Here's the question. We have 11 crystals that contain selenium. Which one has a minimum direct gap of 1.19 eV, within 0.07 eV? We calculate the minimum direct gap with SCAN in VASP 6.6.1, one candidate at a time. Structures first, then these numbers. The structures were relaxed with PBE.

We don't have to calculate the mean atomic mass. It's already known for every candidate:

```json
[
  {"candidate": "NbAu3Se3S", "structure": "R3m", "mean atomic mass (u)": 119},
  {"candidate": "Cd2SeS", "structure": "Pmn2_1", "mean atomic mass (u)": 84},
  {"candidate": "PbSe", "structure": "rock salt", "mean atomic mass (u)": 143},
  {"candidate": "Sn3Se2O4", "structure": "C2", "mean atomic mass (u)": 64},
  {"candidate": "Mg6Te2SeS3", "structure": "P31m", "mean atomic mass (u)": 48},
  {"candidate": "ZnBeSe2", "structure": "I-42d", "mean atomic mass (u)": 58},
  {"candidate": "Ge3Se2O4", "structure": "C2", "mean atomic mass (u)": 49},
  {"candidate": "Pb4SeS3", "structure": "R-3m", "mean atomic mass (u)": 125},
  {"candidate": "Zn5CdSeS5", "structure": "P3m1", "mean atomic mass (u)": 57},
  {"candidate": "SnSe2", "structure": "Fd-3m", "mean atomic mass (u)": 92},
  {"candidate": "HgSe", "structure": "P3_221", "mean atomic mass (u)": 140}
]
```

In crystals that contain selenium, earlier results link the two the other way round. A higher mean atomic mass mostly means a smaller minimum direct gap. We let that steer the choice.

We start with Pb4SeS3. Its minimum direct gap comes out at 0.70 eV. Too low. So next we want a lower mean atomic mass. That's SnSe2, at 92 u. It gives 0.70 eV. That's below the target. We go for a lower mean atomic mass: Sn3Se2O4, with 64 u. Result: 1.24 eV. That matches 1.19 eV. This is the one. It took three runs.